At which biaxial strain in the (001) plane does the in-plane stress of Ba2TiNbO6 (P4/mmm) come to -7.6 GPa, within 0.7 GPa? This is answered with calculations using PBE in GPAW. At settings other than -2, -1, +1 and +2 %, no runs could be done.

The search begins at +2 %, and the result there is 6.1 GPa. Up to this point the value was too high. It is known that more stretching needs more tensile stress, so the search moved to +1 % and obtained 3.2 GPa. From a straight line through the last two runs, the target should be reached near -2.7 %. The run at -2 %, the nearest available setting, gives -7.5 GPa. The difference from the target is within the tolerance, and the search was complete after three runs.